Tuning the in-plane stress of NiPtSi2 (Pmn2_1) through the biaxial strain in the (100) plane

At which biaxial strain in the (100) plane does the in-plane stress of NiPtSi2 (Pmn2_1) come to 1.640 GPa, within 0.300 GPa? Calculations with PBE in VASP answer this. Results are available for -1.6, -0.8, +0.8 and +1.6 %, and nowhere in between.

First, at +1.6 %: 2.659 GPa. The value so far is too high. Since more stretching needs more tensile stress, the next run uses +0.8 %, which gives 1.530 GPa. That result is close enough to 1.640 GPa, and the search stops after two runs. The value of 1.640 GPa itself would fall at about +0.878 %, by interpolation between the runs.